Ta5NbN3 (Cm): volume per atom against share of N replaced by C

Question: at which share of N replaced by C does the volume per atom of Ta5NbN3 (Cm) reach 13.94 Å³, within 0.02 Å³? We answer this with MACE-MPA-0 calculations in MACE. The list of possible settings is fixed: 0, 33.3, 66.7 and 100 %. Runs at other settings are not possible.

Starting point: 33.3 %. This gives 13.77 Å³. The value is below the target. To find the direction, a second run is made at 66.7 %. The result is 13.87 Å³. A linear estimate from the last two points puts the target near 90 %. We run 100 %, the closest setting. It gives 13.94 Å³. This matches 13.94 Å³ within the tolerance. No further runs are needed.

The table below lists every run described above, in the order it was made.

```
share replaced (%),volume per atom (Å³)
33.3,13.77
66.7,13.87
100,13.94
```